At which biaxial strain in its plane does the electron affinity of ZrHfSnS6 (single layer) reach 5.989 eV, within 0.010 eV? Calculations with PBE in VASP 6.6.1 answer the question. Calculations are available only at -1.2, 0, +1.2 and +2.4 %.

The calculation at 0 %, the first in the series, gives 5.872 eV.

The result lies below the target. Since one run cannot show the direction, a second one is made at −1.2 %. It yields 5.797 eV.

A straight line through the last two runs reaches the target at about +1.9 %. The nearest available setting is +2.4 %, which gives 5.994 eV.

That is close enough to the target of 5.989 eV, and the search stops here.

For reference, the runs are summarized below in the order in which they were performed.

| strain (%) | electron affinity (eV) |
|---|---|
| 0 | 5.872 |
| −1.2 | 5.797 |
| 2.4 | 5.994 |